# Which pressure puts the lattice parameter b of BaZrAg2Te4 (Cmm2) where we want it

We want the pressure at which BaZrAg2Te4 (Cmm2) has a lattice parameter b of 10.4673 Å, give or take 0.0200 Å. The runs below use PBE in GPAW. The settings available are 0, 1, 2 and 4 GPa. No other values can be run.

I started at 4 GPa, which gives 10.1534 Å. The value so far is too low. Since pressure usually shortens the lattice parameters, the next setting to try is 1 GPa, and that gives 10.4771 Å. That is within the tolerance, so the search stops here. Between the runs, 10.4673 Å itself would be hit at around 1.09 GPa.